### Looking for a target elastic constant C44 among crystals that contain phosphorus

Which of these 8 crystals that contain phosphorus has an elastic constant C44 of 129.95 GPa, within 1.00 GPa? We'll check them one by one, using PBEsol in the unnamed plane-wave code. We already know the volume per atom of each candidate from earlier calculations. Here they are.

| candidate | structure | volume per atom (Å³) |
|---|---|---|
| Al5SbAsP3 | R3m | 22.5 |
| AlGaSbP | R3m | 24.3 |
| Ga5SbAsP3 | R3m | 22.2 |
| NbVPC | R3m | 12.3 |
| Ga5AsP4 | I-4 | 20.6 |
| AlGaSbP | P3m1 | 24.2 |
| Cd2SiSnP4 | I-4 | 22.9 |
| In5SbAsP3 | R3m | 27.7 |

Here is a useful trend. Among crystals that contain phosphorus, when the volume per atom is larger, the elastic constant C44 is mostly lower. Earlier results show this. We follow it.

Start with In5SbAsP3. It comes out at 23.52 GPa. Too low. So next we want a smaller volume per atom. That's NbVPC, at 12.3 Å³. It gives 129.88 GPa. That is close enough to 129.95 GPa. We are done after two runs.